Searching among crystals that contain phosphorus for a given band gap

This section searches 10 crystals that contain phosphorus for a crystal with a band gap of 2.291 eV, to within 0.090 eV. Each candidate in turn is calculated in PySCF with PBEsol0. Relaxation of the crystal structures had been carried out with PBEsol before the present calculations. Already available for all candidates is the mean atomic mass, listed in the following table.

| candidate | structure | mean atomic mass (u) |
|---|---|---|
| CaCd2P2 | P-3m1 | 65 |
| LiZnP | half-Heusler | 34 |
| Cd2PCl | P3m1 | 73 |
| In4SbAs2P | Pmm2 | 95 |
| K2CuP | Cmcm | 43 |
| AlGa3As2P2 | P-4m2 | 56 |
| K2AgP | Cmcm | 54 |
| Ga3InP4 | P-4m2 | 56 |
| AlP | zinc blende | 29 |
| K2AuP | Cmcm | 77 |

In the search that follows, one guide is the trend seen earlier for crystals that contain phosphorus: where the mean atomic mass is higher, the band gap is mostly smaller.

The search starts with Ga3InP4. Its band gap is 2.833 eV.

Since the value exceeds the target, the search moves to Cd2PCl, whose mean atomic mass of 73 u is higher. Its result is 0.000 eV.

Below the target as it is, this result calls for a crystal with a lower mean atomic mass. The choice falls on CaCd2P2, with 65 u, which gives 2.259 eV.

The crystal sought is therefore this one, found within the tolerance of the target after three runs.